To find which of 9 crystals that contain lead has a minimum direct gap of 2.51 eV within 0.09 eV, we run PBE calculations in GPAW, one candidate at a time. For reference, the following table lists the formation energy of each candidate, taken from earlier calculations.

```
candidate                  formation energy (eV/atom)
TlPbI3 (cubic perovskite)                      -0.647
PbTiO3 (P4/mbm)                                -2.254
MgTi2PbO6 (I4mm)                               -2.514
Mg3Pb3Se4S2 (P4mm)                             -0.830
HgPbS2 (I4/mcm)                                -0.197
Si5SnPbC5 (P3)                                  0.355
Cd2Pb2Se3S (Pm)                                -0.513
GePb3Se4 (P4/mmm)                              -0.436
ZnPb3Se2S2 (I4/mmm)                            -0.452
```

Looking at earlier results for crystals that contain lead, a higher formation energy usually comes with a smaller minimum direct gap. The search makes use of this.

The search opens with ZnPb3Se2S2, and its minimum direct gap is 0.24 eV. The value falls short, so we move to MgTi2PbO6, with a lower formation energy of -2.514 eV/atom, and obtain 2.69 eV. A straight line through the last two results puts the target at a formation energy of about -2.363 eV/atom. Of the remaining candidates, PbTiO3 (-2.254 eV/atom) comes closest, and it gives 1.64 eV. Where does this leave the search? Judging by the results and the rule used to choose candidates, the wanted formation energy lies between -2.514 eV/atom and -2.254 eV/atom. None of the remaining candidates sits in that window, so the search ends after three runs. The best we found was 2.69 eV for MgTi2PbO6.